**MgZn2In2O6 (R3m): share of In replaced by Ga required for a given density**

At which share of In replaced by Ga does the density of MgZn2In2O6 (R3m) come to 5.38 g/cm³, within 0.03 g/cm³? This is determined by calculations with MACE-MPA-0+D3(BJ) in MACE. No settings other than 0, 25, 50, 75 and 100 % can be run.

Starting at 50 %, the result is 5.43 g/cm³. This is too high, and the direction is not yet known. A second run at 25 % gives 5.49 g/cm³. Fitting a straight line to the last two results puts the target near 71 %. A run at 75 %, the nearest available setting, yields 5.29 g/cm³. Neither 50 % nor 75 % gives a result within tolerance, although the target of 5.38 g/cm³ lies between them and no setting exists in between. The better of the two is 50 %, at 5.43 g/cm³. A linear estimate places the target at approximately 59 %.